**Tuning the volume per atom of Tl2GeF6 (P-3m1) by pressure**

At which pressure does the volume per atom of Tl2GeF6 (P-3m1) come to 17.0 Å³? The tolerance is 0.2 Å³. Runs are done with PBEsol in the unnamed plane-wave code. Calculations can be done for -1, 0, 7 and 15 GPa and for no other settings.

The search starts at 15 GPa, which gives 12.5 Å³. Current value: too low. Since pressure lowers the volume per atom, the search moves toward 0 GPa. The run at 0 GPa gives 15.9 Å³. By a straight line through the last two results, the target lies near −4.9 GPa. −1 GPa is the closest setting available. It yields 16.9 Å³. This is within the tolerance. The search ends here.